## Choosing the strain along [001] under uniaxial stress that gives HfO2 (P4_2/nmc) a target volume per atom

The aim is to find the strain along [001] under uniaxial stress at which the volume per atom of HfO2 (P4_2/nmc) reaches 10.918 Å³ within 0.020 Å³. Each run uses MACE-MPA-0+D3(BJ) in MACE. Only the settings -2.4, -1.2, 0, +1.2 and +2.4 % are available for calculation.

The search starts at 0 %, which gives 11.023 Å³. The last result was too high. The relevant physical fact is that stretching a crystal usually gives it more volume. Accordingly, −1.2 % was chosen next. This run gave 10.912 Å³. This result matches the target of 10.918 Å³ within the tolerance. The search ends here, after two runs. Exactly 10.918 Å³ corresponds to about −1.14 % when interpolated between the runs.